**Search over biaxial strain in the (10-10) plane for a chosen minimum direct gap of ZnSe (wurtzite)**

For ZnSe (wurtzite), the biaxial strain in the (10-10) plane is sought at which the minimum direct gap comes to 0.92 eV (within 0.02 eV). Calculations with PBE in VASP were used for this. Runs can only be performed at the following settings: -2.4, -1.2, 0, +1.2 and +2.4 %.

The initial run was done at 0 % and yields 1.18 eV.

This is too high, and from one run the direction to go is not known, so a second run is made at +1.2 %. It gives 1.05 eV.

A straight line through the last two runs reaches the target at about +2.4 %. The nearest available setting is +2.4 %, which gives 0.93 eV.

That lies within the tolerance, and no further runs were needed.

A summary of all runs, in the order of execution, is given here.

```
strain (%),minimum direct gap (eV)
0,1.18
1.2,1.05
2.4,0.93
```